The mean nearest-neighbour distance of 11 crystals that contain silicon is calculated one by one with CHGNet 0.3.0 (the chgnet package) until one reaches 2.47 Å within 0.03 Å.

Known mean atomic mass for all candidates:

```
candidate  structure  mean atomic mass (u)
SiC         wurtzite                 20.05
CoNiIrSi6       Imm2                 53.15
Co2NiSi6        Immm                 38.34
Co2Si           Pnma                 48.65
HfVSiC           R3m                 67.38
Si2GeSn        P-4m2                 61.88
Ti5NiSi2B       Amm2                 40.56
SnSiO4          P312                 35.13
W3Mo2Si10       Fmmm                 68.28
SnSiO4        Pmn2_1                 35.13
LaMnSi        P4/nmm                 73.98
```

Guide for the search: in earlier results for crystals that contain silicon, mean nearest-neighbour distance mostly rises with mean atomic mass, a higher mean atomic mass going with a larger mean nearest-neighbour distance.

Co2Si first. Result 2.29 Å.

This is too low, so the next candidate has a higher mean atomic mass: Si2GeSn, with 61.88 u. It gives 2.49 Å.

This is the crystal sought. Search closed.